### Finding a band gap match among crystals of space group R-3m

This search looks for a crystal among 10 crystals of space group R-3m whose band gap comes to 1.6 eV, to within 0.1 eV. Each is calculated in turn with PBE0 in VASP 6.6.1. Before this step, each structure was relaxed with PBE.

Candidates with their known mean atomic mass:

```
candidate  mean atomic mass (u)
Si4Ge                        37
Si3Ge3N8                     30
CsAuF2                       92
ScInN2                       47
Rb2O                         62
Sn2SbBr                     110
NaBiS2                       74
Cs2O                         94
MgPbSe2                      97
ScGaN2                       36
```

Among crystals of space group R-3m, earlier results link a higher mean atomic mass to a smaller band gap in most cases. The search uses this to pick the next candidate.

1. First candidate: Sn2SbBr. Band gap: 0.6 eV.
2. This lies below the target. A crystal with a lower mean atomic mass is tried next: NaBiS2, at 74 u. The result is 2.8 eV.
3. A straight line through the last two results puts the target at a mean atomic mass of about 94 u. Closest remaining: Cs2O (94 u), giving 2.1 eV.
4. The last two points, joined by a straight line, reach the target at mean atomic mass ≈ 108 u. Next MgPbSe2 (97 u): 2.0 eV.

Search closed without a match. From the results so far and the selection rule, the wanted crystal should have a mean atomic mass between 97 u and 110 u, but none of the untried candidates falls in that range. Closest result: 2.0 eV for MgPbSe2.